# Adjusting thickness of a hydrogen-capped film with (110) faces to reach a set minimum direct gap in SiGe (zinc blende)

This search looked for the thickness of a hydrogen-capped film with (110) faces that brought the minimum direct gap of SiGe (zinc blende) to 1.475 eV, with a tolerance of 0.030 eV, using HSE06@PBE in GPAW. These calculations started from structures that had already been relaxed with PBE. The set of settings at which runs could be made was restricted to 4, 9.9, 15.9 and 21.8 Å.

A first calculation was made at 15.9 Å. The result was 1.556 eV. The result was too high. With only one point, the direction was unknown, so 9.9 Å was tried next, and it gave 1.769 eV.

Since the last change went in the wrong direction, the next run was placed at 21.8 Å instead. It gave 1.472 eV. This was within the tolerance of the target, and the search ended after three runs.